At what share of In replaced by Ga does the density of InSe (C2/m) come to 5.2 g/cm³, within 0.1 g/cm³? To answer this, we carried out PBE+D3(BJ) calculations with GPAW. The setting can take only the values 0, 25, 50, 75 and 100 %, and no other values were available for the calculations.

Starting at 0 %, we obtain 6.3 g/cm³. Because the first run was made at an extreme setting and its value came out too high, the search can move in one direction only. With 25 %, the result is 6.1 g/cm³. This moved toward the target but fell short of it. Going further, to 75 %, gives 5.6 g/cm³. The last step went in the right direction but not far enough, so the next run goes further, to 100 %. It gives 5.2 g/cm³. This is within the tolerance, so the search is complete.